The uniaxial stress of ZrPt2Se6 (P-3m1) depends on the strain along [1-100] under uniaxial stress. The setting at which it reaches −2.29 GPa, within 0.20 GPa, is located here by calculations with PBE+D3(BJ) in VASP. Only the settings -2, -1, +1 and +2 % are accessible to calculation.

Starting at +1 %, one obtains 1.20 GPa.

The value obtained so far is too high. Since more stretching needs more tensile stress, the next run is made at −1 %, which gives −1.20 GPa.

A straight line through the last two runs reaches the target at about −1.9 %. The nearest available setting is −2 %, which gives −2.40 GPa.

This value lies within the tolerance, so no further runs are needed.